We looked for the biaxial strain in the (10-10) plane that brings the strain normal to the plane of AlGa3O6 (R3) to 0.68 % (tolerance 0.10 %), calculating with PBEsol in VASP. The settings open to us are limited to -1.6, -0.8, +0.8 and +1.6 %.

The run at −1.6 % comes out at 1.29 %. The current value is too high. As a crystal that is stretched in a plane usually gets thinner across it, +0.8 % is the sensible next step, and it gives −0.59 %. The last two points, joined by a straight line, meet the target at about −0.82 %. We used −0.8 %, the nearest setting, which gives 0.63 %. Close enough to 0.68 %, so the search is complete.